### Searching among films that contain platinum for a target maximum atomic spin moment

Which of these 11 films that contain platinum has a maximum atomic spin moment of 7.0 μB, within 0.2 μB? To answer that, the candidates were calculated one at a time with r2SCAN in the unnamed code. Earlier calculations give the mean nearest-neighbour distance for every candidate, listed here:

| candidate | crystal structure | film | mean nearest-neighbour distance (Å) |
|---|---|---|---|
| GdPt3(111) | Cu3Au type | 4.7 Å | 2.8039 |
| VPt3(111) | Cu3Au type | 13.6 Å | 2.6882 |
| Fe3Pt(311) | Cu3Au type | 6.6 Å | 2.5119 |
| MnPt3(111) | Cu3Au type | 4.5 Å | 2.7204 |
| Fe3Co5Pt2(110) | – | 10 Å, Pt at the surface | 2.4143 |
| CoPt3(111) | Cu3Au type | 4.4 Å | 2.6411 |
| Co3Ni2Pt(001) | I4_1/amd | 21.0 Å | 2.4820 |
| GdZrPt6(111) | – | 9 Å, Zr at the surface | 2.7980 |
| Zn2Co3Pt15(111) | – | 11 Å, Zn at the surface | 2.6890 |
| Ti2Co3Pt15(111) | – | 11 Å, Ti at the surface | 2.6840 |
| Fe2Co3Pt15(111) | – | 11 Å, Fe at the surface | 2.6858 |

For films that contain platinum, earlier results suggest a trend: the mean nearest-neighbour distance and the maximum atomic spin moment tend to rise together, so those with a larger mean nearest-neighbour distance mostly have a larger maximum atomic spin moment. This guides which one to pick.

I started with Ti2Co3Pt15(111), which gives 2.3 μB. The result is below the target. I therefore moved to a crystal with a larger mean nearest-neighbour distance, namely GdPt3(111) (2.8039 Å), which gives 7.0 μB. This crystal is the answer, since its result is within the tolerance of the target.